Among 9 crystals that contain calcium, we look for a minimum direct gap of 2.62 eV, within 0.10 eV, and run HSE06@PBE in GPAW on one candidate at a time. We take the crystal structures as relaxed with PBEsol and do not relax them again.

Each candidate comes with a known mean atomic mass, listed below.

| candidate | structure | mean atomic mass (u) |
|---|---|---|
| K2CaC2O6 | R-3m | 22 |
| BaCaZr2O6 | Imm2 | 46 |
| SrCaZr2O6 | Amm2 | 41 |
| Na2CaOF2 | P4/mmm | 23 |
| Sr2CaWO6 | Fm-3m | 50 |
| Ba2CaWO6 | Fm-3m | 59 |
| Ca2AsI | R-3m | 70 |
| Sr2Ca2SiGe | Pmn2_1 | 59 |
| CaSnPbCl6 | P312 | 64 |

Earlier results for crystals that contain calcium show that those with a higher mean atomic mass mostly have a smaller minimum direct gap. This guides the choice of candidates.

The first candidate is Na2CaOF2, and its minimum direct gap comes out as 3.79 eV. Too high. The next candidate, SrCaZr2O6, has a higher mean atomic mass (41 u) and yields 5.86 eV. SrCaZr2O6 breaks the rule of thumb, since its result moves away from the target. Other factors besides the mean atomic mass matter, so the search continues. Since the value lies above the target, we choose a higher mean atomic mass and calculate Ca2AsI (70 u), which gives 2.64 eV. It is the crystal the search is after, so no further candidate is checked.